Among 9 crystals of three elements, I looked for one with a maximum zone-centre phonon frequency without LO shift of 771.75 cm⁻¹ to within 30.00 cm⁻¹. The calculations were done with PET-OMAD-S+D3(BJ) in UPET, one candidate at a time. For every candidate the mean atomic mass is already available, as shown in the following table.

```
candidate,structure,mean atomic mass (u)
HfSiC2,P6_3mc,57.65
MgZnSe2,P6_3mc,61.91
Ca2BrCl3,P-6m2,44.40
Sc3AlN4,P4/mmm,27.23
TiWO5,I4mm,44.53
GaInAs2,P-4m2,83.60
GaAlAs2,R3m,61.64
CrWO6,Pm,41.48
GeSn5N8,Pm,55.59
```

Among crystals of three elements, a higher mean atomic mass has mostly gone with a lower maximum zone-centre phonon frequency without LO shift in earlier results. That helped decide which candidate to try.

1. Starting with Ca2BrCl3, the result was 306.70 cm⁻¹.
2. That is too low, so the next candidate has a lower mean atomic mass: Sc3AlN4, with 27.23 u. It gave 776.47 cm⁻¹.

Since that is close enough to 771.75 cm⁻¹, this crystal is the one the search was meant to find, and the search ends after two runs.